This search looks for the biaxial strain in its plane that brings the electron affinity of WMoTe2S2 (single layer) to 3.978 eV within 0.040 eV, using VASP 6.6.1 with r2SCAN. You can choose from 0, +1.2, +2.4 and +4.8 %. Other settings cannot be run.

At 0 %, the first calculation comes out at 3.882 eV.
With the first run at the end of the range already too low, every remaining candidate lies on one side. The workflow picks +1.2 % and obtains 4.060 eV.
Between 0 % and +1.2 %, two adjacent settings, the result crosses 3.978 eV, but neither lands within the tolerance. The nearest result is 4.060 eV, from +1.2 %. Interpolating linearly between them gives an estimate of about +0.6 %.